This part records a search among 10 films with (10-10) faces for an electron affinity of 3.90 eV, within 0.08 eV. Each candidate was calculated on its own with LDA in SIESTA. Each candidate's band gap is known from earlier calculations and is given in the following table.

```
candidate        crystal structure                     film  band gap (eV)
GeSn(10-10)               wurtzite         11.1 Å, H-capped          0.554
AlP(10-10)                wurtzite                    6.7 Å          1.728
Al2S3(10-10)                  R-3c                    3.5 Å          2.838
Zn3TeSe2(10-10)                  –  10 Å, Te at the surface          1.213
InP(10-10)                wurtzite                    3.6 Å          1.869
ZnO(10-10)                wurtzite                    8.4 Å          1.240
K2BrCl(10-10)                 R-3m                    7.6 Å          2.818
ZnSe(10-10)                      –  10 Å, Se at the surface          1.807
CaMgS2(10-10)                 R-3m                    5.6 Å          2.113
MgZnSe2(10-10)              P6_3mc                   10.8 Å          1.794
```

In my earlier results for films with (10-10) faces, those with a larger band gap mostly have a smaller electron affinity. I used this to guide the choice, but only within films with (10-10) faces.

1. First I calculated CaMgS2(10-10) and got 2.42 eV.
2. The value lies below the target, so I went on to GeSn(10-10), whose band gap is smaller (0.554 eV). It gave 3.85 eV.

With this result within the tolerance, the search is over after two runs, and this is the crystal I was after.